At what strain along [11-20] under uniaxial stress does the volume per atom of Ga2AsP (R3m) come to 23.218 Å³, within 0.008 Å³? This is settled by calculations with tblite 0.8.0 using GFN1-xTB. In practice this question can only be addressed at 0, +0.5, +1 and +1.5 %, since these are the only settings at which runs are possible.

A calculation at 0 % provides the starting value of 23.158 Å³. The result so far was too low, and since stretching a crystal usually gives it more volume, the next run used +0.5 %, which gave 23.218 Å³. This lies within the tolerance, and the search ended there.